Finding a crystal with a chosen substitution energy among gallium-doped crystals that contain selenium

The task is to find, among 14 gallium-doped crystals that contain selenium, a crystal with a substitution energy of 2.467 eV to within 0.200 eV. Each candidate is calculated in turn with PBE+D3(BJ) in VASP 6.6.1. Values of the change in volume per atom from earlier calculations are available for all candidates and appear in the table that follows.

```
candidate,crystal structure,defect,change in volume (%)
Pt3Se4S2,P-3m1,"Ga-doped, cell of 36 atoms",0.5
W4Se7S,P3m1,"Ga-doped, cell of 36 atoms",1.2
TiSn2Se6,P-3m1,"Ga-doped, cell of 36 atoms",-2.6
ZrSnSe4,P-3m1,"Ga-doped, cell of 24 atoms",-2.9
NbW2MoSe8,Pmm2,"Ga-doped, cell of 24 atoms",2.1
In4Se3S,P3m1,"Ga-doped, cell of 32 atoms",-1.1
Sn3Se2S4,P-3m1,"Ga-doped, cell of 36 atoms",-3.3
WMoSe3S,P3m1,"Ga-doped, cell of 36 atoms",1.2
TaWSe2S2,P-6m2,"Ga-doped, cell of 24 atoms",0.7
NbWSe4,P-6m2,"Ga-doped, cell of 24 atoms",2.3
PtSn3Se8,P2/m,"Ga-doped, cell of 24 atoms",-4.0
W4Te3Se5,P3m1,"Ga-doped, cell of 36 atoms",1.0
SnSe2,CdI2 type,"Ga-doped, cell of 27 atoms",-2.7
TiSnSe4,P3m1,"Ga-doped, cell of 24 atoms",-0.5
```

Earlier results for gallium-doped crystals that contain selenium show that those with a larger change in volume per atom mostly have a higher substitution energy, and this guided the choice of candidates.

1. For the first candidate, Ga-doped ZrSnSe4, the calculation gives 0.546 eV.
2. The value falls short of the target, so the next candidate has a larger change in volume per atom. This is Ga-doped TiSnSe4, with -0.5 %, and it gives 2.486 eV.

This crystal therefore meets the target of 2.467 eV, which completes the search after two runs.